Goal: a minimum direct gap of 3.5 eV, with a tolerance of 0.1 eV. Candidates: 13 films with (110) faces that contain oxygen. Method: PBE in the unnamed plane-wave code, one crystal per run. For each candidate, earlier calculations have already given the mean nearest-neighbour distance:

```
candidate,crystal structure,film,mean nearest-neighbour distance (Å)
Ba2ZnMoO6(110),Fm-3m,5.8 Å,2.07
SiO2(110),rutile,9.0 Å,1.75
HfSnO4(110),I4_1/amd,9.6 Å,2.00
Na5La3Lu2O10(110),–,"8 Å, Lu at the surface",2.23
SiGeO4(110),C222_1,5.1 Å,1.67
GeO2(110),rutile,15.9 Å,1.88
Y2Si2O7(110),C2/m,5.4 Å,1.74
Ga2Ag2S3O(110),–,"8 Å, O at the surface",2.17
Mg2As2O7(110),C2/m,10.4 Å,1.76
SnO2(110),rutile,10.2 Å,2.05
NaLaO2(110),I4_1/amd,5.1 Å,2.27
LuVO4(110),I4_1/amd,5.0 Å,1.80
TiO2(110),C2/m,10.7 Å,1.83
```

The choice rests on earlier results for films with (110) faces that contain oxygen. There, the minimum direct gap is mostly smaller where the mean nearest-neighbour distance is larger. Starting with Ba2ZnMoO6(110) gives 2.3 eV. Below target, so TiO2(110) is chosen for its smaller mean nearest-neighbour distance of 1.83 Å. It yields 2.8 eV. Too low. A crystal with a smaller mean nearest-neighbour distance comes next: SiGeO4(110), at 1.67 Å. It gives 4.3 eV. The last two points suggest, on a straight line, a mean nearest-neighbour distance of about 1.76 Å. With 1.76 Å, Mg2As2O7(110) is the closest remaining choice, giving 3.3 eV. A straight line through the last two results puts the target at a mean nearest-neighbour distance of about 1.74 Å. Closest among those left is Y2Si2O7(110) (1.74 Å), which gives 3.7 eV. Above target, so SiO2(110) is chosen for its larger mean nearest-neighbour distance of 1.75 Å. It yields 3.5 eV. That matches 3.5 eV within the tolerance, so this is the crystal.